### A search for a wanted volume per atom among crystals that contain tungsten

The task is to find, among 12 crystals that contain tungsten, a crystal with a volume per atom of 14.6 Å³. The tolerance is 0.4 Å³. The calculations use rev-vdW-DF2 in CP2K, one candidate at a time.

The mean atomic mass of all candidates is already available. It is listed below.

| candidate | structure | mean atomic mass (u) |
|---|---|---|
| W2Mo2SeS7 | Pm | 72 |
| WMoTe3Se | P3m1 | 124 |
| TiNbW2Si4 | Pmm2 | 78 |
| WP2 | I4/mcm | 82 |
| W4Te5Se3 | Pm | 134 |
| WMoSe3S | P3m1 | 91 |
| AgW3 | P2/m | 165 |
| V2WMo2C5 | R-3m | 54 |
| SrWO4 | I4_1/a | 56 |
| W4TeSe4S3 | P3m1 | 106 |
| Pt2W | I4/mmm | 191 |
| WSe3 | P4/ncc | 105 |

We use a rule from earlier results for crystals that contain tungsten. In these crystals, the volume per atom mostly rises with the mean atomic mass. So a higher mean atomic mass points to a larger volume per atom.

First, Pt2W is calculated. Its volume per atom is 15.6 Å³. The value is too high. We therefore choose a crystal with a lower mean atomic mass. That crystal is W4Te5Se3, with 134 u. It gives 24.7 Å³. W4Te5Se3 did not bring the value closer to the target. The rule of thumb fails in this case. So the mean atomic mass does not settle everything. We go on with the search. Since the result is too high, the next candidate has a lower mean atomic mass. It is SrWO4, whose mean atomic mass is 56 u. The calculation gives 14.9 Å³. The value meets the target of 14.6 Å³. The search ends with this crystal.